The search covers 10 crystals that contain indium, and ends when a candidate with a formation energy of −0.46 eV/atom, within 0.04 eV/atom, is found. Each r2SCAN calculation is done in VASP.

Previously calculated values of the volume per atom are as follows for each candidate.

```json
[
  {"candidate": "Sc3Ga3In2N8 (Pm)", "volume per atom (Å³)": 13.5},
  {"candidate": "GaIn3As3P (Pmm2)", "volume per atom (Å³)": 26.3},
  {"candidate": "Sc2AlIn2N5 (R3m)", "volume per atom (Å³)": 11.3},
  {"candidate": "Sc3Al2InN6 (P1)", "volume per atom (Å³)": 10.7},
  {"candidate": "Al2InN3 (I-4m2)", "volume per atom (Å³)": 12.0},
  {"candidate": "Al3GaIn2Sb6 (Cm)", "volume per atom (Å³)": 31.2},
  {"candidate": "InAuO (P4_222)", "volume per atom (Å³)": 20.7},
  {"candidate": "Ga5InAs5P (Cm)", "volume per atom (Å³)": 23.2},
  {"candidate": "Sc2Al2InN5 (C2/m)", "volume per atom (Å³)": 10.4},
  {"candidate": "In3As2P (Pmm2)", "volume per atom (Å³)": 27.5}
]
```

The choice is guided by earlier results for crystals that contain indium: in these, the formation energy is mostly higher where the volume per atom is larger.

1. The first candidate is GaIn3As3P, with a formation energy of −0.38 eV/atom.
2. The result exceeds the target, so a crystal with a smaller volume per atom is needed. Ga5InAs5P, with 23.2 Å³, gives −0.44 eV/atom.

This is the crystal that matches −0.46 eV/atom, so the search finishes here.